Our question concerns WMo3Se3S5 (Pm): what share of S replaced by Te brings its mean nearest-neighbour distance to 2.461 Å, give or take 0.005 Å? To find out, we run rev-vdW-DF2 calculations in CP2K. For this task, the runs have been set up at 0, 20, 60, 80 and 100 % and at no other settings.

A first run at 80 % gives a value of 2.582 Å. This is too high, and from a single run we cannot tell which way to go, so we make a second run at 60 %. It gives 2.554 Å. That moved us towards the target without reaching it, so the next run is further on, at 20 %. It gives 2.472 Å. The direction was right, the distance too small. Going on to 0 %, we get 2.445 Å. Since 0 % and 20 % are neighbouring settings and neither of their results comes within the tolerance of the target, there is nothing left to try, even though the target of 2.461 Å lies between them. We therefore record 20 %, with 2.472 Å, as the closest setting, and note that linear interpolation puts the target at about 12 %.